A target formation energy among crystals that contain zirconium

Which of these 12 crystals that contain zirconium has a formation energy of -2.9643 eV/atom, give or take 0.1000 eV/atom? We go through them one by one, computing the formation energy with PBE in VASP.

Each candidate's volume per atom is already known from earlier calculations, and the table below lists them:

| candidate | volume per atom (Å³) |
|---|---|
| Zr2TiSiO8 (I-4m2) | 11.9 |
| Zr2HfTiSi4O16 (C2) | 9.8 |
| Zr6Fe8Cu15 (Fm-3m) | 14.1 |
| ZrHfNb2O8 (P422) | 11.2 |
| ZrCoPt2Si4 (Pm) | 15.1 |
| ZrGeO4 (I4_1/a) | 10.8 |
| ZrTiGe2O6 (Amm2) | 13.8 |
| Zr3Si2GeN8 (C2) | 12.4 |
| SrZrAg2Se4 (Cmm2) | 25.9 |
| ZrSiSe (P4/nmm) | 18.8 |
| Li4ZrHfO6 (C2) | 10.3 |
| ZrHf5N6 (P-3m1) | 11.7 |

Earlier results for crystals that contain zirconium show that a larger volume per atom mostly goes with a higher formation energy, and we use that to pick the next candidate.

First up is ZrGeO4, which gives -2.5500 eV/atom. The value lies above the target. A crystal with a smaller volume per atom should help, so Zr2HfTiSi4O16 (9.8 Å³) is next, giving -2.9853 eV/atom. With -2.9853 eV/atom, Zr2HfTiSi4O16 meets the target of -2.9643 eV/atom. The search took two runs.